## Selection by elastic constant C33 within a set of crystals of three elements

Among 12 crystals of three elements, the crystal with an elastic constant C33 of 305 GPa, within 10 GPa, was searched for by calculating candidates individually with SevenNet-l3i5+D3(BJ) in SevenNet. The volume per atom of each candidate, as obtained in earlier calculations, appears in the table below.

\begin{tabular}{lrr}
\hline
candidate & structure & volume per atom (Å³) \\
\hline
Li2BiCl5 & I4/m & 23.9 \\
Al3InO6 & R3 & 9.6 \\
WTeSe & P-6m2 & 22.1 \\
Ca2I3Br & P3m1 & 37.4 \\
Ga2InSb3 & P6\_3mc & 30.5 \\
Si5PbN8 & R-3m & 9.4 \\
LaScF6 & P-3m1 & 14.8 \\
Sn3SeS5 & P3m1 & 23.2 \\
TeCO & R3m & 26.5 \\
ScAlO3 & R32 & 10.1 \\
GaAlN2 & P3m1 & 10.9 \\
BiSbS3 & R3m & 24.0 \\
\hline
\end{tabular}

In previous work on crystals of three elements, crystals with a larger volume per atom were found for the most part to have a lower elastic constant C33. This observation informed the order in which candidates were examined. The first candidate, Ca2I3Br, gave an elastic constant C33 of 18 GPa. Since the value was too low, Sn3SeS5 was calculated next, its volume per atom of 23.2 Å³ being smaller. The result was 30 GPa. The result lies below the target. The next candidate, Si5PbN8, has a smaller volume per atom (9.4 Å³) and gave 366 GPa. Joining the last two results by a straight line gives a volume per atom of approximately 11.9 Å³ for the target. The candidate nearest to this, GaAlN2 (10.9 Å³), returned 364 GPa. With the result above the target, the search moved to LaScF6, whose volume per atom is larger at 14.8 Å³, and obtained 305 GPa. This crystal thus satisfies the target of 305 GPa and concludes the search.